# Selecting a crystal from films that contain aluminium by its electron affinity

The task is to find, among 14 films that contain aluminium, one with an electron affinity of 3.429 eV to within 0.050 eV. I run PBE in GPAW 26.7.0 for one candidate after another.

For each candidate, the mean nearest-neighbour distance from earlier calculations is:

| candidate | crystal structure | film | mean nearest-neighbour distance (Å) |
|---|---|---|---|
| Al4GaAs5(100) | Imm2 | 4.1 Å | 2.4194 |
| LiAlS2(11-20) | R3m | 5.7 Å | 2.2270 |
| GaAlSb2(11-20) | R3m | 6.6 Å | 2.6838 |
| YAlN2(11-20) | R3m | 6.8 Å | 1.9569 |
| AlAgO2(11-20) | R-3m | 8.7 Å | 1.9192 |
| AlCuTe2(110) | I-42d | 10.8 Å | 2.5807 |
| Al2CS(11-20) | P3m1 | 3.5 Å | 1.9648 |
| AlInBiSb(11-20) | R3m | 6.9 Å | 2.7544 |
| AlGa2SbAs2(010) | Cm | 4.2 Å | 2.4726 |
| AlGa2Sb2As(010) | Imm2 | 6.4 Å | 2.5888 |
| AlGa4Sb5(100) | Imm2 | 6.6 Å | 2.6830 |
| Al2AsP(010) | Cm | 11.9 Å | 2.3895 |
| Al2Ga3As5(11-20) | R3m | 8.1 Å | 2.4708 |
| NaLiAl2S4(11-20) | P3m1 | 5.8 Å | 2.3018 |

Among films that contain aluminium, a larger mean nearest-neighbour distance has mostly gone with a larger electron affinity in earlier results, and this guides my choice. The first candidate is Al2AsP(010), with an electron affinity of 4.369 eV. The result is above the target. Next is Al2CS(11-20), with a smaller mean nearest-neighbour distance of 1.9648 Å, which gives 3.451 eV. With this crystal the search is complete after two runs.